Which of 11 point defects in crystals that contain oxygen has a change in volume per atom of 1.70 %, within 0.20 %? We calculate the change in volume per atom for one candidate at a time, with r2SCANh in the unnamed code. Earlier calculations give the distance to the site's neighbours of each candidate. The table lists them.

| candidate | crystal structure | defect | mean distance to neighbours (Å) |
|---|---|---|---|
| HfO2 | P2_1/c | As-doped, cell of 24 atoms | 2.55 |
| Si2N2O | Cmc2_1 | W-doped, cell of 60 atoms | 1.94 |
| BaTiO3 | P4mm | Ge-doped, cell of 30 atoms | 2.41 |
| Mg2VO3 | Immm | S-doped, cell of 36 atoms | 2.30 |
| CrIn2TeO8 | Cmmm | N-doped, cell of 24 atoms | 1.65 |
| PbO2 | Pbcn | S-doped, cell of 24 atoms | 2.49 |
| LiLa2FeO6 | R-3 | Rh-doped, cell of 40 atoms | 1.93 |
| ScTaO4 | P2/c | 25% Ir | 1.97 |
| Ca2SnO4 | Pbam | Cd-doped, cell of 28 atoms | 2.21 |
| ZnAg2SiO4 | Pc | Cd-doped, cell of 32 atoms | 2.15 |
| SrTiO3 | I4/mcm | K-doped, cell of 40 atoms | 2.33 |

We draw on earlier results for point defects in crystals that contain oxygen. In these, a larger distance to the site's neighbours mostly means a larger change in volume per atom. That steers the choice. The first candidate is N-doped CrIn2TeO8. Its change in volume per atom comes out as 0.65 %. This is too low. So we pick a crystal with a larger distance to the site's neighbours: Rh-doped LiLa2FeO6, with 1.93 Å. It gives 1.75 %. This is within the tolerance of the target, and the search stops after two runs.